**Screening crystals of space group Cm that contain oxygen for a crystal with a given effective electron mass**

We search among 12 crystals of space group Cm that contain oxygen for a crystal with an effective electron mass of 0.345 mₑ, within 0.030 mₑ. We calculate the effective electron mass for one candidate at a time with PBE in CP2K 2026.2. Earlier calculations give the following values of minimum direct gap for the candidates.

| candidate | minimum direct gap (eV) |
|---|---|
| GeSn5O6 | 1.268 |
| La2LuY3O9 | 3.774 |
| MgZn5O6 | 1.048 |
| LuGa3O6 | 2.107 |
| ScGa3O6 | 2.401 |
| Al2WSnO8 | 1.974 |
| Zn3CdO4 | 0.321 |
| La3ScO6 | 3.223 |
| Al2SiGeO7 | 3.402 |
| Y2HfGeO7 | 4.336 |
| RbLaZrHfO6 | 3.588 |
| Al3GaO6 | 3.096 |

In earlier results for crystals of space group Cm that contain oxygen, crystals with a larger minimum direct gap mostly show a larger effective electron mass. The search relies on this trend.

RbLaZrHfO6 comes first, with a calculated effective electron mass of 0.672 mₑ. To bring the value down, we move to La3ScO6, which has a smaller minimum direct gap (3.223 eV). Its result is 0.664 mₑ. Since the result is too high, the next candidate has a smaller minimum direct gap. ScGa3O6 (2.401 eV) gives 0.291 mₑ. The result lies below the target, which points to Al3GaO6 with its larger minimum direct gap of 3.096 eV. It yields 0.331 mₑ. With this result inside the tolerance, the search identifies this crystal and concludes after four runs.